Screening crystals of three elements for a target density

Which of 11 crystals of three elements has a density of 10.22 g/cm³ within 0.30 g/cm³ is determined by PBEsol calculations in SIESTA, one candidate at a time.

For all candidates, the mean atomic mass is known beforehand:

| candidate | mean atomic mass (u) |
|---|---|
| GaOs2P (P2_1) | 120.29 |
| ZrSO (P2_13) | 46.43 |
| Sc3InN4 (I4/mmm) | 38.21 |
| RbZrBr3 (P6_3/mmc) | 83.28 |
| Ag2PdSn (Heusler) | 110.22 |
| Mg3Te2Se (P3m1) | 67.85 |
| Al7GaAu4 (R3m) | 87.21 |
| HfWO4 (P2/c) | 71.05 |
| Si3SnO8 (P2/m) | 27.58 |
| Si3GeC2 (Imm2) | 30.15 |
| Ge3Sn4C3 (Imm2) | 72.88 |

The choice is guided by earlier results for crystals of three elements: where the mean atomic mass is higher, the density is mostly higher as well.

GaOs2P comes first and gives 14.23 g/cm³. The result is too high. Next is RbZrBr3, whose mean atomic mass is lower (83.28 u), giving 4.61 g/cm³. A straight line through the last two points meets the target at a mean atomic mass of about 104.86 u, so Ag2PdSn (110.22 u) is next. It gives 10.48 g/cm³. This is within tolerance of the target, 10.22 g/cm³, so this crystal is the one sought. The search took three runs.